This entry searches 9 crystals of space group Pm-3m for a Debye temperature of 362.13 K within 20.00 K, calculating one candidate at a time by LDA in VASP 6.6.1.

From earlier calculations, the candidates have the volumes per atom shown here.

<table>
<tr><th>candidate</th><th>volume per atom (Å³)</th></tr>
<tr><td>RbAg3Cl4</td><td>22.1</td></tr>
<tr><td>Mg8SiGe3</td><td>20.8</td></tr>
<tr><td>Ba3SnO</td><td>30.3</td></tr>
<tr><td>Y4SeS3</td><td>20.6</td></tr>
<tr><td>Hf4C3N</td><td>11.8</td></tr>
<tr><td>ScIn3N4</td><td>12.0</td></tr>
<tr><td>Fe3RhN</td><td>10.1</td></tr>
<tr><td>NaLi3H4</td><td>9.1</td></tr>
<tr><td>Sc3InN4</td><td>11.3</td></tr>
</table>

The choice is guided by a trend seen earlier for crystals of space group Pm-3m. Where the volume per atom is larger, the Debye temperature is mostly lower.

1. For Fe3RhN, the first candidate, the result is 529.56 K.
2. Too high. I therefore pick ScIn3N4, whose volume per atom is larger at 12.0 Å³, and obtain 556.33 K.
3. With ScIn3N4 the value moved the wrong way, which shows that volume per atom is not the only factor. I carry on. To bring the value down I take Y4SeS3, whose volume per atom of 20.6 Å³ is larger. It yields 355.06 K.

This crystal fits 362.13 K, and it ends the search after three runs.